At which share of Rb replaced by Na does the density of Rb (bcc) come to 1.04 g/cm³, within 0.03 g/cm³? The search answers this with PBEsol calculations in GPAW. Calculations are available only at 0, 25, 50, 75 and 100 %.

Run 1 is at 0 % and gives 1.67 g/cm³. The first run used an extreme setting. Its value was too high. Only settings on one side remain. The next run uses 50 %. It gives 1.54 g/cm³. The last step brought the value closer but not close enough. The search continues to 75 %. The result is 1.36 g/cm³. The last step went the right way but not far enough. The next run is at 100 %, further on. It gives 1.05 g/cm³. This is within the tolerance. The search ends here.